The task: find which of 9 crystals that contain ruthenium reaches a degree of spin polarisation near the Fermi level of 44.6 %, within 3.0 %, calculating one candidate at a time with r2SCAN in VASP. These calculations use structures previously relaxed with PBE. The mean atomic mass of each candidate is already known:

| candidate | structure | mean atomic mass (u) |
|---|---|---|
| AgRu | WC type | 104 |
| Sr2NbRuO6 | I4/m | 47 |
| FeRu | Cmmm | 78 |
| CoIrRu | Imm2 | 117 |
| RuSnPb2O6 | P4/mmm | 73 |
| Ti2MnRu | P4/mmm | 63 |
| Cr2AuRuO4 | C2/m | 58 |
| CoAg2Ru | Heusler | 94 |
| TaRuO4 | Cmmm | 58 |

In earlier results for crystals that contain ruthenium, mean atomic mass and degree of spin polarisation near the Fermi level mostly move in opposite directions, a higher mean atomic mass coming with lower values of degree of spin polarisation near the Fermi level. The next candidate is chosen accordingly.

1. The first result, for CoIrRu, is 21.6 %.
2. The value is too low, so CoAg2Ru is tried next for its lower mean atomic mass of 94 u. It gives 71.7 %.
3. Linear estimate from the last two results: a mean atomic mass of about 106 u. Next is AgRu, nearest at 104 u, giving 25.4 %.

After three runs, the search ends without a match. The mean atomic mass sought lies between 94 u and 104 u, and none of the remaining candidates has a value there. The nearest was AgRu's, at 25.4 %.